The minimum direct gap of BaTi2PbO6 (Amm2) depends on the pressure. We look for the pressure that gives 2.15 eV, within 0.02 eV. For this we run PBEsol calculations in GPAW. The calculations can be done only at 0, 3, 6 and 9 GPa.

At 0 GPa, the first run gives 2.44 eV. The first run used the setting at one end of the range, and its result was too high. Only settings on one side of it are left. The next run uses 3 GPa. It gives 2.28 eV. A linear estimate from the last two runs points to about 5.4 GPa. We take the nearest setting, 6 GPa. The result is 2.16 eV. This value is close enough to the target. No further runs are needed.